At what thickness of a film with (10-10) faces is the mean nearest-neighbour distance of TaSiC2 (P6_3mc) equal to 1.9152 Å, within 0.0020 Å? We settle this with PET-OMat-S calculations in UPET. In this set of calculations, runs are possible at 5.6, 8.3, 11.1 and 13.9 Å and nowhere in between.

A first run at 11.1 Å comes out at 1.9284 Å.

That is too high, and one run cannot tell us which way to go, so we try 5.6 Å next. It gives 1.8958 Å.

With the target enclosed by 5.6 Å and 11.1 Å, we pick 8.3 Å from between them and get 1.9164 Å.

That is within the tolerance, so the search ends here after three runs.